We require a crystal, from 12 crystals of space group Imm2, whose minimum optical phonon frequency is 104 cm⁻¹ (tolerance 3 cm⁻¹). Each candidate is calculated in turn with VASP at the PBEsol level. The table below lists the mean nearest-neighbour distance of every candidate, as obtained in earlier calculations.

```
candidate,mean nearest-neighbour distance (Å)
AlNiCu,2.48
Al2GaSbAs2,2.49
AlIn2As2P,2.48
Ga2InAs3,2.48
Al5SbAs2P2,2.45
Ga2InP3,2.38
GaIn2Sb2P,2.63
Ga3P2N,2.10
GaSb2P3,2.50
Si2Sn,2.43
Ta2SeC,2.36
Ga2InSb3,2.67
```

The selection draws on earlier results for crystals of space group Imm2, in which a larger mean nearest-neighbour distance has mostly been accompanied by a lower minimum optical phonon frequency.

Starting with Ga2InAs3, the minimum optical phonon frequency comes out at 58 cm⁻¹. Next comes Ta2SeC, chosen for its smaller mean nearest-neighbour distance of 2.36 Å because the last result was too low, and it yields 107 cm⁻¹. That matches the target of 104 cm⁻¹, so this is the crystal being looked for.